**The biaxial strain in the (001) plane required for a target mean nearest-neighbour distance of Ru2Si3 (P-4c2)**

For Ru2Si3 (P-4c2), the biaxial strain in the (001) plane is sought at which the mean nearest-neighbour distance comes to 2.335 Å within 0.001 Å. The runs use PBEsol in VASP. Calculations are available only at the following settings: -0.75, 0, +0.75 and +1.5 %.

A first run is made at 0 %. It gives 2.320 Å. The result is too low, and because stretching a crystal usually moves its atoms apart, the next setting is +0.75 %. It yields 2.328 Å. By a linear estimate, the target lies at about +1.41 %. The next run uses the nearest available setting, +1.5 %, and gives 2.335 Å. The result meets the target of 2.335 Å within the tolerance, so no further run is needed. The search took three runs.